**Pressure and the minimum direct gap of KYSn2O6 (Amm2)**

This section determines the pressure at which the minimum direct gap of KYSn2O6 (Amm2) reaches 4.18 eV, within 0.03 eV. The question is answered by calculations with HSE06@PBE in GPAW 26.7.0. The atomic positions and cell shapes were taken from earlier relaxations carried out with r2SCAN. Only the settings 0, 2.5, 5 and 7.5 GPa are accessible to calculation.

The search begins at 7.5 GPa, where the result is 4.59 eV.

At the limit of the range the value obtained was higher than required. The search therefore moves inward to 2.5 GPa, for which the calculation gives 4.20 eV. This agrees with the target within the tolerance, so no further calculation is required.